The aim is to identify, among 9 crystals that contain potassium, a crystal whose mean nearest-neighbour distance is 1.9993 Å within 0.0500 Å. Calculations with LDA in VASP 6.6.1 are performed on one candidate at a time.

For all candidates, the mean atomic mass is available beforehand and appears in the table that follows.

| candidate | structure | mean atomic mass (u) |
|---|---|---|
| K4SeS | P4/mmm | 44.6 |
| KNaH2 | P4/mmm | 16.0 |
| K2O | antifluorite | 31.4 |
| K3Bi | P6_3/mmc | 81.6 |
| KLaO2 | R-3m | 52.5 |
| CsKH2F4 | I422 | 31.3 |
| KLiTaNbO6 | R3 | 41.6 |
| KTlTeCl6 | P4_2/mmc | 64.9 |
| KMo3S3 | P6_3/m | 60.4 |

In crystals that contain potassium, a higher mean atomic mass has usually been associated with a larger mean nearest-neighbour distance. This observation, limited to crystals that contain potassium, guides the order in which candidates are examined.

The first calculation concerns KTlTeCl6 and yields a mean nearest-neighbour distance of 2.7246 Å. This result is too high, so a crystal with a lower mean atomic mass is taken next: KLiTaNbO6, whose mean atomic mass is 41.6 u. It gives 1.9963 Å. The result matches the target of 1.9993 Å, so this crystal is the one sought, found after two runs.